**TiSn3Se2S6 (C2): determination of the biaxial strain in the (100) plane that yields a specified in-plane stress**

For TiSn3Se2S6 (C2), the biaxial strain in the (100) plane was sought at which the in-plane stress equals -0.5 GPa to within 0.1 GPa, using UPET 0.3.1 with PET-OMat-S. Runs can be carried out at -1.6, -0.8, +0.8 and +1.6 % and at no other settings.

Starting at -1.6 % gave -1.0 GPa. It is known that more stretching needs more tensile stress. Because the current value is too low, -0.8 % was chosen next, and it yielded -0.5 GPa. This lies within the tolerance, and the search was completed.